Search over pressure for a target minimum direct gap in Ca5Se4O (I4/mmm)

Using VASP 6.6.1 with PBEsol, we locate the pressure at which Ca5Se4O (I4/mmm) reaches a minimum direct gap of 1.54 eV to within 0.01 eV. The available settings are limited to 0, 2, 4 and 8 GPa.

Our starting point is 0 GPa, with a result of 1.66 eV.

The result at the extreme setting exceeds the target, which leaves settings on a single side. Of these, 4 GPa is the next to run, and it returns 1.54 eV. This satisfies the tolerance, and the search concludes.